For NbVO4 (Cmmm), the maximum atomic spin moment is to reach 1.69 μB, within 0.01 μB. The biaxial strain in the (100) plane needed for this is found with PBE calculations in VASP. Values can be obtained at -2, -1, 0, +1 and +2 %, but not in between.

A first run is made at 0 %. The result is 1.60 μB. The value is too low. The direction is not yet known. A second run at -1 % gives 1.55 μB. A linear estimate from the last two runs puts the target near +1.8 %. The closest available setting is +2 %, which gives 1.69 μB. This meets the target of 1.69 μB within the tolerance. The search is complete.

For reference, the runs are listed below in the order in which they were made.

```
strain (%),max. spin moment of an atom (μB)
0,1.60
-1,1.55
2,1.69
```